The objective was a minimum direct gap of 6.090 eV, within 0.100 eV, from one of 8 crystals of two elements. Candidates were calculated one after another in GPAW 26.7.0 with r2SCAN+D3(BJ). The crystal structures had been relaxed with r2SCAN beforehand. The mean atomic mass of each candidate was already known and is listed below.

| candidate | mean atomic mass (u) |
|---|---|
| AlSb (wurtzite) | 74 |
| SiO2 (Fd-3m) | 20 |
| CdTe (wurtzite) | 120 |
| Li2Se (antifluorite) | 31 |
| RbN3 (R-3m) | 32 |
| Ag2S (Pn-3m) | 83 |
| GeO2 (P6_222) | 35 |
| K3P (Fm-3m) | 37 |

Earlier results for crystals of two elements showed that those with a higher mean atomic mass mostly had a smaller minimum direct gap. This trend was used to choose the next candidate.

The first candidate was RbN3, with a minimum direct gap of 4.744 eV.

The value was below the target. SiO2 followed, with a lower mean atomic mass of 20 u, and yielded 6.087 eV.

The result met the target of 6.090 eV within the tolerance, so this was the crystal being sought.